Target: a band gap of 4.864 eV, within 0.200 eV. Candidates: 10 crystals that contain oxygen. Each is calculated in turn with SCAN, using VASP. The table lists the known mean atomic mass of each candidate.

| candidate | structure | mean atomic mass (u) |
|---|---|---|
| GeO2 | I4_1/amd | 34.9 |
| CaZrAl2O6 | R32 | 28.1 |
| BaZrSeO2 | P4/mmm | 67.9 |
| AlHO2 | Pmn2_1 | 15.0 |
| VAgO3 | R-3 | 41.4 |
| LiAlO2 | R-3m | 16.5 |
| SrSnO3 | cubic perovskite | 50.9 |
| ZrO2 | Pbcn | 41.1 |
| ScIn3O6 | Pc | 48.5 |
| K2MgO2 | Immm | 26.9 |

For crystals that contain oxygen, a higher mean atomic mass has mostly gone with a smaller band gap in earlier results, and the choice follows this.

The search starts with LiAlO2, which gives 7.506 eV. The value exceeds the target, so the choice moves to a higher mean atomic mass. ZrO2 (41.1 u) gives 4.861 eV. ZrO2 meets the target of 4.864 eV with 4.861 eV, after two runs.